### Which of the crystals that contain gallium has the wanted formation energy

To find a crystal with a formation energy of -0.241 eV/atom, within 0.010 eV/atom, among 12 crystals that contain gallium, we calculate the formation energy of the candidates one by one, with PBE in VASP. The following table lists the mean nearest-neighbour distance for each candidate, taken from earlier calculations.

| candidate | mean nearest-neighbour distance (Å) |
|---|---|
| AlGa2P3 (P6_3mc) | 2.382 |
| Ga2InBi3 (P3m1) | 2.821 |
| AlGa5As5P (Pm) | 2.454 |
| ScGaAu (P6_3mc) | 2.707 |
| Ga4Sb3P (P-43m) | 2.542 |
| Ga2Te3 (Cc) | 2.638 |
| Ga4In4SbAs5P2 (Fmm2) | 2.535 |
| Ti4Ga2FeCo5 (Amm2) | 2.457 |
| AlGaIn2As4 (P3m1) | 2.538 |
| AlGa3InSb5 (R3m) | 2.708 |
| Al3GaAs3P (Cm) | 2.435 |
| Ga5AsP4 (Cm) | 2.392 |

Among crystals that contain gallium, a larger mean nearest-neighbour distance has mostly gone with a higher formation energy in earlier results. We use this to decide which candidate to try.

1. The first candidate is AlGa2P3, and its formation energy comes out as -0.483 eV/atom.
2. Since the value is too low, we pick a candidate with a larger mean nearest-neighbour distance. That is Ga4Sb3P, at 2.542 Å, which yields -0.179 eV/atom.
3. From a linear estimate based on the last two results, the target lies at a mean nearest-neighbour distance of about 2.509 Å. The nearest remaining candidate, Ga4In4SbAs5P2 with 2.535 Å, gives -0.247 eV/atom.

This crystal satisfies the requirement, and we can stop after three runs.